Finding a crystal with a chosen elastic constant C33 among crystals that contain cadmium

The aim is to find which of 11 crystals that contain cadmium has an elastic constant C33 of 87.0 GPa, to within 3.0 GPa. The elastic constant C33 is calculated with PBEsol in ABINIT 10.8.3, one candidate at a time.

Previous calculations give the mean nearest-neighbour distance for each of the candidates. These values are set out in the table that follows.

```json
[
  {"candidate": "Al2CdSe4", "structure": "I-4", "mean nearest-neighbour distance (Å)": 2.4401},
  {"candidate": "MgCdSe2", "structure": "P-4m2", "mean nearest-neighbour distance (Å)": 2.5871},
  {"candidate": "Zn2CdS3", "structure": "I-4m2", "mean nearest-neighbour distance (Å)": 2.3586},
  {"candidate": "Zn2CdSe2S", "structure": "I-4m2", "mean nearest-neighbour distance (Å)": 2.4264},
  {"candidate": "CdMoSiO6", "structure": "P312", "mean nearest-neighbour distance (Å)": 1.8588},
  {"candidate": "Be2CdS3", "structure": "I-4m2", "mean nearest-neighbour distance (Å)": 2.1828},
  {"candidate": "AlGaCdS4", "structure": "I-4", "mean nearest-neighbour distance (Å)": 2.3051},
  {"candidate": "Zn2CdTeS2", "structure": "P3m1", "mean nearest-neighbour distance (Å)": 2.4240},
  {"candidate": "CdPbSe2", "structure": "R-3m", "mean nearest-neighbour distance (Å)": 2.8855},
  {"candidate": "Zn3CdSeS3", "structure": "P3m1", "mean nearest-neighbour distance (Å)": 2.3604},
  {"candidate": "Zn3CdSe2S2", "structure": "P3m1", "mean nearest-neighbour distance (Å)": 2.3815}
]
```

The choice is guided by earlier results for crystals that contain cadmium: within that group, those with a larger mean nearest-neighbour distance mostly show a lower elastic constant C33.

First, MgCdSe2 is calculated, giving an elastic constant C33 of 58.7 GPa.

This is too low, so the next candidate has a smaller mean nearest-neighbour distance: Zn3CdSe2S2, with 2.3815 Å. It gives 122.4 GPa.

Joining the last two results by a straight line gives a mean nearest-neighbour distance of about 2.4958 Å for the target. Al2CdSe4, with 2.4401 Å, is the closest of those remaining and gives 52.4 GPa.

Too low, so the search moves to a smaller mean nearest-neighbour distance. Zn2CdTeS2, at 2.4240 Å, yields 108.7 GPa.

Since the result exceeds the target, Zn2CdSe2S is chosen next for its larger mean nearest-neighbour distance of 2.4264 Å. Its value is 86.6 GPa.

The search therefore ends here, after five runs, with this crystal as the answer.